The question is which of 16 crystals of space group P4mm has a density of states near the Fermi level of 0.429 states/eV per atom, within 0.020 states/eV per atom. We calculate the density of states near the Fermi level with LAK in VASP 6.6.1, one candidate at a time. We took the structures as relaxed with PBE and then ran the calculations on them. The table gives the mean atomic mass for each candidate, which we have already.

```
candidate	mean atomic mass (u)
TiAlCoIr	81.50
Fe2Co3Ag3	76.51
InCuO2	52.59
Zr2HfTiN4	58.10
MnAl4CoNi4	45.66
Zr2HfVN4	58.49
FeNiPtMo	101.39
AlNiCuW	83.27
Zr3Ti3In2C2	67.09
Co2Cu4PdPt	84.19
TiAlCoNi	48.12
Zn2HgAsP	87.45
FeNiPtW	123.36
MgZrOs2C4	68.00
Zn2CdAsP	69.81
MnAlNiAg	62.12
```

Among crystals of space group P4mm, a higher mean atomic mass has mostly gone with a higher density of states near the Fermi level in earlier results, so we can use the mean atomic mass as a guide. Let's begin with TiAlCoIr. Its density of states near the Fermi level is 0.315 states/eV per atom. Too low. We go to a higher mean atomic mass and take Zn2HgAsP, whose mean atomic mass is 87.45 u. That gives 0.419 states/eV per atom. This is close enough to the target of 0.429 states/eV per atom, so the search can stop with this crystal.